## The bulk modulus of crystals that contain zirconium and the search for a set value

We have 9 crystals that contain zirconium. We want one whose bulk modulus is 138.6 GPa, give or take 4.0 GPa. The bulk modulus comes from PET-MAD-S 1.6 calculations in UPET, one crystal after another.

From earlier calculations, the mean nearest-neighbour distance of each candidate is known:

| candidate | mean nearest-neighbour distance (Å) |
|---|---|
| ZrHf5CN5 (Cm) | 2.26 |
| ZrTi2VSi8 (Amm2) | 2.48 |
| ZrMoSi2 (R-3m) | 2.55 |
| ZrHf3Re8 (P3m1) | 2.73 |
| Zr4WSi5 (R-3m) | 2.63 |
| Zr2RuN (P6_3/mmc) | 2.42 |
| Zr2CN (Pmmm) | 2.30 |
| Zr3PtS8 (R-3m) | 2.49 |
| Zr2HfV2N5 (R-3m) | 2.17 |

In crystals that contain zirconium, mean nearest-neighbour distance and bulk modulus mostly move in opposite directions: a larger mean nearest-neighbour distance goes with a lower bulk modulus. Earlier results show this, and we use it here.

The first candidate is Zr4WSi5. Its bulk modulus comes out at 131.0 GPa.

The result is below the target. Next: a crystal with a smaller mean nearest-neighbour distance, namely ZrMoSi2 (2.55 Å). Result: 136.0 GPa.

That matches the target. The search stops here.